The goal is a density of 10.91 g/cm³ for TaVN2 (P-6), within 0.04 g/cm³. We look for the share of V replaced by Nb that gives it. The runs use PBE in GPAW. Nothing between the listed points is computed. The available settings are 0, 33.3, 66.7 and 100 %.

The first run is at 33.3 %. It gives 10.42 g/cm³. We are below the target. To learn which way to move, we run at 100 %. The result is 10.90 g/cm³. This is close enough to 10.91 g/cm³. We are done, after two runs.